### Selection of gallium-doped crystals by change in volume per atom

The aim is to identify, among 11 gallium-doped crystals, a crystal with a change in volume per atom within 0.06 % of 1.41 %. The change in volume per atom is obtained with MACE-MPA-0 in MACE for a single candidate at a time. Earlier calculations provide the distance to the site's neighbours for every candidate. These values are given in the following table.

| candidate | crystal structure | defect | mean distance to neighbours (Å) |
|---|---|---|---|
| ThCoSn | P-62m | Ga-doped, cell of 27 atoms | 3.031 |
| Ta3AlC2 | P6_3/mmc | Ga-doped, cell of 48 atoms | 2.958 |
| Al6Co | R-3m | Ga-doped, cell of 28 atoms | 2.454 |
| Al2CoNi | P4/mmm | Ga-doped, cell of 32 atoms | 2.585 |
| HfTiSiC | Pm | Ga-doped, cell of 32 atoms | 2.619 |
| MgZnO2 | R3m | Ga-doped, +3% biaxial strain in the (0001) plane, cell of 28 atoms | 1.917 |
| ZrAl3 | I4/mmm | Ga-doped, cell of 32 atoms | 2.903 |
| Al3CoCuIr | P4mm | Ga-doped, cell of 24 atoms | 2.585 |
| CdZnS2 | R3m | Ga-doped, cell of 32 atoms | 2.379 |
| Si2GeN4 | P1 | Ga-doped, cell of 28 atoms | 1.892 |
| Zr3SiO8 | P-43m | Ga-doped, cell of 48 atoms | 1.885 |

Earlier results for gallium-doped crystals show that those with a larger distance to the site's neighbours mostly have a smaller change in volume per atom. This guides the choice of candidates.

The first candidate is Ga-doped Al3CoCuIr, for which the change in volume per atom comes out as 0.30 %. As the result falls short of the target, the next candidate should have a smaller distance to the site's neighbours. Ga-doped MgZnO2, with 1.917 Å, gives 0.18 %. This runs counter to the guiding tendency: Ga-doped MgZnO2 is further from the target than before. The distance to the site's neighbours accounts for the result only in part, and the search continues. As the result falls short of the target, the next candidate should have a smaller distance to the site's neighbours. Ga-doped Zr3SiO8, with 1.885 Å, gives 1.44 %. The search thus ends with this crystal, whose value matches the target of 1.41 % within the tolerance.